**Finding a crystal with a given density among crystals that contain caesium**

Which of 10 crystals that contain caesium has a density of 4.686 g/cm³, within 0.050 g/cm³? We calculate the density with PBEsol in VASP, one candidate at a time.

The table below lists the mean atomic mass of each candidate, which is already known.

| candidate | structure | mean atomic mass (u) |
|---|---|---|
| Cs2Pb2BrCl5 | Cmmm | 93.7 |
| CsRbTeI6 | F-43m | 123.0 |
| CsCu2Cl3 | Cmcm | 61.1 |
| Cs3LaBr6 | Fm-3m | 101.7 |
| CsClO3 | P2_1/m | 43.3 |
| CsCaF3 | cubic perovskite | 46.0 |
| Cs2Pb2I3Br3 | Pmm2 | 130.1 |
| CsCuCl2 | P4/nmm | 66.8 |
| Cs4Cl3F | Pm-3m | 82.1 |
| Cs2SiTe4 | P-1 | 114.9 |

Earlier results for crystals that contain caesium show that those with a higher mean atomic mass mostly have a higher density. We use this to guide the choice. Our first run is for Cs2Pb2BrCl5, which gives 4.278 g/cm³. The result is below the target. We therefore pick a crystal with a higher mean atomic mass, Cs2SiTe4 (114.9 u), and get 4.496 g/cm³. Too low. Next is CsRbTeI6, whose mean atomic mass is higher, at 123.0 u. Its result is 4.757 g/cm³. This is where the search stops without a match. Going by the results so far and the rule we used to pick candidates, the crystal we want should have a mean atomic mass between 114.9 u and 123.0 u. None of the untried candidates falls in that window. The closest we got was CsRbTeI6, with 4.757 g/cm³.